We are given 8 crystals that contain copper and wish to find one whose effective electron mass lies within 0.02 mₑ of 0.45 mₑ. The effective electron mass is computed for a single candidate at a time, with PBE in CP2K. It should be borne in mind that the atomic positions and cell shapes come from a prior relaxation with r2SCAN. We begin with the band gap of each candidate, known from previous calculations and set out below.

| candidate | structure | band gap (eV) |
|---|---|---|
| CsCu2I3 | Cmcm | 2.04 |
| RbTiCuN2 | P-4m2 | 0.79 |
| CsCu2Cl3 | Cmcm | 1.77 |
| CuBiCl4 | R-3m | 0.75 |
| CuBiF4 | R-3m | 0.72 |
| Cu3AgO2 | Cmce | 0.53 |
| KNb2CuO6 | R32 | 0.30 |
| CuBiBr4 | R-3m | 0.71 |

In earlier results for crystals that contain copper, those with a larger band gap have mostly had a smaller effective electron mass, so we choose candidates with this in mind.

The search opens with KNb2CuO6, which gives 0.48 mₑ. Too high, so a larger band gap is wanted. We take CuBiBr4 (0.71 eV), which yields 0.45 mₑ. This crystal is therefore the one we wanted, found after two runs.